Crystals that contain cadmium screened for a target shear modulus

Calculations with PET-OMat-S in UPET are used to identify which of 10 crystals that contain cadmium has a shear modulus of 22.49 GPa, to within 0.50 GPa. They are done one candidate at a time. The table below lists the volume per atom of every candidate, taken from earlier calculations.

| candidate | structure | volume per atom (Å³) |
|---|---|---|
| Mg2Zn5CdSe8 | R3m | 25.2 |
| Cd6Te3SeS2 | Cm | 31.6 |
| Zn4CdTe4Se | Imm2 | 29.6 |
| ZnCdSe2 | R3m | 26.7 |
| Ca3CdI2N2 | Cmm2 | 29.4 |
| Mg2ZnCdTe4 | P3m1 | 33.8 |
| Li2CdSiGe2 | R3m | 19.4 |
| MnCdTe2 | P-3m1 | 26.8 |
| MgZnCd2S4 | P3m1 | 23.9 |
| Cd2Ge2Bi3P | C2 | 32.5 |

Among crystals that contain cadmium, a larger volume per atom has mostly been found together with a lower shear modulus in earlier results. The search makes use of this.

The first candidate is Ca3CdI2N2, and its shear modulus comes out as 7.03 GPa. Too low. We move to a smaller volume per atom and take Li2CdSiGe2, whose volume per atom is 19.4 Å³. The result is 22.75 GPa. With this value the target of 22.49 GPa is met within the tolerance, and this crystal is taken as the one sought.